## Finding a crystal with a target formation energy among crystals that contain cadmium

The task is to pick out, from 12 crystals that contain cadmium, one that has a formation energy of −0.6867 eV/atom within 0.0600 eV/atom. We calculate the formation energy for a single candidate at a time with PBEsol+D3(BJ), run in SIESTA.

Earlier calculations have already provided the mean nearest-neighbour distance for every candidate, as shown in the table below.

| candidate | structure | mean nearest-neighbour distance (Å) |
|---|---|---|
| HgCdTe2 | P3m1 | 2.790 |
| CdS | wurtzite | 2.506 |
| Mg5CdTe6 | Pm | 2.772 |
| Li2CdSnS4 | I-42m | 2.378 |
| Cd3HgSe2S2 | Pmm2 | 2.542 |
| Cd4SeS3 | Cm | 2.525 |
| Cd2TeSe | Pmn2_1 | 2.665 |
| CsCdCO3F | P-6m2 | 1.835 |
| BaCdC2O6 | R-3m | 1.559 |
| Cd3Br4F2 | I4/mmm | 2.411 |
| Cd2Hg6SeS7 | Cm | 2.525 |
| ZnCdCl4 | C2/m | 2.504 |

Earlier work on crystals that contain cadmium shows a trend that helps here, since a larger mean nearest-neighbour distance tends to come with a higher formation energy. Following this trend, we can pick the next candidate more sensibly.

For Cd2TeSe, the first candidate, the result is −0.3405 eV/atom. This is too high, so we next try a crystal with a smaller mean nearest-neighbour distance: Cd3Br4F2, whose mean nearest-neighbour distance is 2.411 Å. It gives −1.2790 eV/atom. A linear estimate from the last two results gives a mean nearest-neighbour distance of about 2.571 Å. The closest remaining candidate is Cd3HgSe2S2, at 2.542 Å. The result is −0.4886 eV/atom. From a linear estimate based on the last two results, the target lies at a mean nearest-neighbour distance of about 2.509 Å. Among those left, CdS is nearest (2.506 Å) and gives −0.6898 eV/atom. With this result we have found the crystal we were after, and no further calculations are needed. In total, the search for −0.6867 eV/atom took four runs.